## A target density among crystals of four elements

This search runs through 14 crystals of four elements, one calculation at a time, until one has a density of 10.60 g/cm³, within 0.20 g/cm³. All calculations use PET-OMat-S in UPET. The following table shows the mean atomic mass of each candidate, a property available before the search begins.

```
candidate           mean atomic mass (u)
SrCaRu2O6 (Fm-3m)                     43
Si2GeSnC2 (Cm)                        45
NbFeSn2O6 (Pmm2)                      48
MnZnSn2O6 (R3)                        45
Zr2TiMoN2 (Amm2)                      59
Ti4V2CN (P-3m1)                       40
GaIn3SbP3 (Pmm2)                      79
LiNiPO4 (Pnma)                        23
Si5GeSnC3 (Cm)                        37
Al2FeRuO6 (R3)                        31
Mg2Cd4SeS5 (P3m1)                     61
Al6Co2CuPt3 (Pmm2)                    77
PdIrSiGe (Pmn2_1)                    100
Al4NiPt2Ru (Pmmm)                     82
```

Among crystals of four elements, a higher mean atomic mass has mostly gone together with a higher density in earlier results, and the search makes use of this.

We start with Al4NiPt2Ru. Its density is 9.97 g/cm³. This is too low, so the next candidate should have a higher mean atomic mass: PdIrSiGe, with 100 u. It gives 10.68 g/cm³. That result lies within the tolerance, which makes this crystal the one being sought. The search ends after two runs.